The aim is to identify which of 10 crystals of three elements has a minimum direct gap of 1.0 eV within 0.1 eV. Candidates are calculated one after another with MN12-SX in VASP 6.6.1. Relaxed structures from PBEsol served as input for the calculations reported here. The candidates are listed below together with their mean atomic mass, which is known beforehand.

| candidate | structure | mean atomic mass (u) |
|---|---|---|
| GaCuS2 | I-42d | 49.3 |
| Hg3PbTe4 | P-43m | 164.9 |
| NaGaS2 | I-42d | 39.2 |
| AgGaS2 | I-42d | 60.4 |
| Cd3PbTe4 | P-43m | 131.9 |
| MgGeH6 | R-3 | 12.9 |
| GaAuS2 | I-42d | 82.7 |
| AlAgTe2 | I-42d | 97.5 |
| AlAuTe2 | I-42d | 119.8 |
| NaAlTe2 | I-42d | 76.3 |

For crystals of three elements, it is known from earlier results that a higher mean atomic mass is mostly accompanied by a smaller minimum direct gap. This trend is used to select the next candidate. As the first candidate, NaGaS2 is calculated, and its minimum direct gap comes out as 3.7 eV. The last result exceeds the target. A candidate with a higher mean atomic mass is therefore calculated: Hg3PbTe4 (164.9 u), which yields 1.0 eV. Since 1.0 eV, obtained for Hg3PbTe4, is within the accepted tolerance, Hg3PbTe4 is taken as the result of the search.